The question is which share of Al replaced by In brings the lattice parameter a of Al2GaAsP2 (Cm) to 17.04 Å, within 0.05 Å. Calculations with r2SCAN in VASP 6.6.1 answer it. The available settings are limited to 0, 25, 50, 75 and 100 %.

The search begins at 100 %, with a result of 18.01 Å.

Run one sat at the edge of the available settings and came out too high. With one side left to search, 75 % is next. Result: 17.75 Å.

By a linear estimate the target lies at about 7 %. The next run is at the nearest available setting, 0 %: 17.03 Å.

The target was 17.04 Å. This result is within tolerance, and the search stops here.